This search covers 12 crystals of space group F-43m and targets a Debye temperature of 104.39 K within 20.00 K. The Debye temperature is calculated for each candidate in turn, with PET-OMat-S in UPET.

We start from the mean nearest-neighbour distance of the candidates, as found in earlier calculations.

```
candidate	mean nearest-neighbour distance (Å)
LiMgPtSn	2.8078
Ni4SiGeO8	1.8263
Nb4FeS8	2.3840
ZnRhIrGe	2.6355
TiMnAlPt	2.6114
GdMgCo4	2.6200
BaLiTiH6	2.0201
MgAl4CoO8	1.9399
CsRbSnBr6	2.9409
ZrInFeCo	2.7122
SrLiTiH6	1.9782
Li2AlGaGe2	2.6031
```

Among crystals of space group F-43m, a larger mean nearest-neighbour distance has mostly gone with a lower Debye temperature in earlier results. We use this to pick candidates. SrLiTiH6 comes first, and its Debye temperature is 443.94 K. The result is above the target. Next is ZrInFeCo, with a larger mean nearest-neighbour distance of 2.7122 Å, giving 413.86 K. To bring the value down, the search moves to a larger mean nearest-neighbour distance and takes CsRbSnBr6 (2.9409 Å), which gives 96.60 K. That matches the target of 104.39 K, so this is the crystal sought.